### A screen of cadmium-doped crystals by change in volume per atom

This page records a search among 10 cadmium-doped crystals for a change in volume per atom of 2.089 % (tolerance 0.100 %). Each candidate was calculated individually with PBE as implemented in the unnamed code.

The distance to the site's neighbours of each candidate is known from earlier calculations and is listed in the table below.

| candidate | crystal structure | defect | mean distance to neighbours (Å) |
|---|---|---|---|
| AgSe | zinc blende | Cd-doped, cell of 32 atoms | 2.6741 |
| In3Sn | Cmmm | Cd-doped, cell of 32 atoms | 3.3639 |
| ZnSb2O4 | P4_2/mbc | Cd-doped, cell of 28 atoms | 2.2981 |
| ZnHg2Te3 | C2 | Cd-doped, cell of 24 atoms | 2.8056 |
| Cs6InAs3 | P2_1/m | Cd-doped, cell of 40 atoms | 2.7001 |
| ScInSi2O7 | C2 | Cd-doped, cell of 44 atoms | 2.3536 |
| Ni2AuSn | P4/mmm | Cd-doped, cell of 32 atoms | 2.8084 |
| BaCaSb4 | Pm | Cd-doped, cell of 24 atoms | 2.9476 |
| NaLuS2 | R-3m | Cd-doped, cell of 28 atoms | 2.9033 |
| Sc3GaO6 | R-3 | Cd-doped, cell of 40 atoms | 2.2510 |

Among cadmium-doped crystals, a larger distance to the site's neighbours has in earlier results mostly gone together with a smaller change in volume per atom, and the search makes use of this. The value obtained for Cd-doped BaCaSb4, the starting candidate, is -0.266 %. The value lies below the target. Cd-doped ScInSi2O7, whose distance to the site's neighbours is smaller at 2.3536 Å, is therefore calculated next and gives 0.937 %. To raise the result, a candidate with a smaller distance to the site's neighbours is needed. Cd-doped Sc3GaO6, at 2.2510 Å, gives 2.085 %. Since the value is within the tolerance, this crystal is identified as the one sought, and no further candidates need to be examined.